Among 11 sheets that contain tellurium, one is sought whose electron affinity equals 4.72 eV to within 0.04 eV. Candidates are calculated one by one with rVV10 in VASP.

Values of the band gap from earlier calculations are given below for all candidates.

```
candidate	form	band gap (eV)
PdPtTe4O10	2 layers	0.460
YSiTe3	3 layers	0.768
SiTe2	single layer	1.122
GeSbTe3	2 layers	0.279
As2Te2S	single layer	0.864
ThTe2I2	3 layers	0.731
HfTiGe2Te8	single layer	0.460
WMoTe4	3 layers	0.863
CrSiTe3	2 layers	0.541
GeBiTe3	3 layers	0.274
InGeTe3	2 layers	0.455
```

The choice is guided by earlier results for sheets that contain tellurium. In these, a larger band gap mostly accompanies a smaller electron affinity.

The search starts with WMoTe4, which gives 3.99 eV. A value below the target calls for a smaller band gap. The choice is GeSbTe3, whose band gap is 0.279 eV, and its result is 4.68 eV. This crystal is the one sought, and the search ends.